### The work function of ZnO (rock salt) as a function of thickness of a film with (110) faces: locating a target value

Using PBE+D3 in CP2K 2026.2, we search for the thickness of a film with (110) faces at which the work function of ZnO (rock salt) equals 5.044 eV, give or take 0.010 eV. The geometries used here come from an earlier relaxation with PBE. Calculations are available only at 4.6, 7.7, 10.7 and 13.8 Å, so the answer has to be one of these settings.

A first calculation at 10.7 Å yields 5.165 eV.

We are above the target, but one result is not enough to fix the direction. A run at 7.7 Å gives 5.043 eV. This is within the tolerance, so the search ends here.